Task: among 10 crystals of space group P6_3/mmc, find one with a maximum zone-centre phonon frequency without LO shift of 395 cm⁻¹, within 20 cm⁻¹. Each candidate is calculated separately with r2SCAN in the unnamed code. Known from earlier calculations, the mean nearest-neighbour distance of each candidate is given in the following table.

| candidate | mean nearest-neighbour distance (Å) |
|---|---|
| Ir2CS | 2.267 |
| LiScO2 | 1.854 |
| MoN | 2.156 |
| LiLaO2 | 1.947 |
| LaCuO2 | 1.958 |
| LiYO2 | 1.902 |
| TaSnS2 | 2.559 |
| CaCuSb | 2.801 |
| CsCaBr3 | 3.089 |
| Ti3Ga | 2.781 |

Earlier results for crystals of space group P6_3/mmc show that those with a larger mean nearest-neighbour distance mostly have a lower maximum zone-centre phonon frequency without LO shift, and this guides the choice.

We start with Ti3Ga. Its maximum zone-centre phonon frequency without LO shift comes out as 299 cm⁻¹. The result is too low, so the search moves to a smaller mean nearest-neighbour distance. For TaSnS2, with 2.559 Å, the value is 389 cm⁻¹. TaSnS2 meets the target of 395 cm⁻¹ with 389 cm⁻¹, after two runs.